The task is to find the biaxial strain in the (10-10) plane at which GeSb2Te4 (R-3m) has a volume per atom of 28.892 Å³, to within 0.020 Å³, using calculations with PET-OMAD-S in UPET. You are limited to the settings 0, +0.5, +1 and +1.5 %, and no runs can be made at values in between.

Our first run is at +1.5 %, and it comes out at 29.008 Å³.
Since the value is too high and stretching a crystal usually gives it more volume, there is no need to test settings on the other side. The next run, at +1 %, produces 28.933 Å³.
Fitting a straight line through the last two runs, we expect the target at about +0.73 %, so the next run is at +0.5 %, the nearest possible setting. It gives 28.853 Å³.
The search ends without a match. The neighbouring settings +0.5 % and +1 % give results on either side of the target of 28.892 Å³, but neither falls within the tolerance. The closer of the two is +0.5 %, with 28.853 Å³, and a straight line between the two results would reach the target at about +0.74 %.